At what thickness of a film with (11-20) faces does the density of states near the Fermi level of VWN2 (P-6m2) reach 0.70 states/eV per atom, within 0.03 states/eV per atom? To be settled by PBE calculations in Quantum ESPRESSO 7.5. Only 4.2, 5.7, 7.1 and 8.5 Å can be run, and nothing else is available.

At 7.1 Å the result is 0.52 states/eV per atom.

The value is too low, but a single run gives no direction. Tried 4.2 Å next and got 0.99 states/eV per atom.

The target lies between the results at 4.2 Å and 7.1 Å, so next run at 5.7 Å, between the two: 0.68 states/eV per atom.

This is close enough to 0.70 states/eV per atom, so the search ends here, after three runs.